## Solving for the pressure at which NiCuAgSn (R3m) reaches a target lattice parameter c

The pressure is varied for NiCuAgSn (R3m). The aim is a lattice parameter c of 21.478 Å, with a tolerance of 0.060 Å. MACE computes each run with MACE-MPA-0. We can run the calculation at 0, 5, 10 and 20 GPa, and at no other setting.

First run: at 0 GPa, the value is 22.307 Å. The value so far is too high. We know that pressure usually shortens the lattice parameters. The next setting is therefore 10 GPa. It gives 21.483 Å. That lies within the tolerance. The search took two runs.